Target: a band gap of 5.7 eV, within 0.1 eV, among 8 crystals of two elements. Each candidate is calculated separately with r2SCANh in VASP.

For each candidate, the mean nearest-neighbour distance from earlier calculations is as follows.

```
candidate    structure  mean nearest-neighbour distance (Å)
BeTe       zinc blende                               2.4461
SrO          CsCl type                               2.6879
La2O3            P-3m1                               2.4324
GaAs       zinc blende                               2.4465
AlN           wurtzite                               1.8828
ZnTe            P6_422                               2.6873
InP        zinc blende                               2.5501
CeO2          fluorite                               2.3443
```

The choice leans on earlier results for crystals of two elements, where a larger mean nearest-neighbour distance has mostly meant a smaller band gap.

GaAs goes first and comes out at 1.6 eV. That's too low, so next is a crystal with a smaller mean nearest-neighbour distance: AlN, at 1.8828 Å. It gives 5.7 eV. That is the one. Finished after two runs.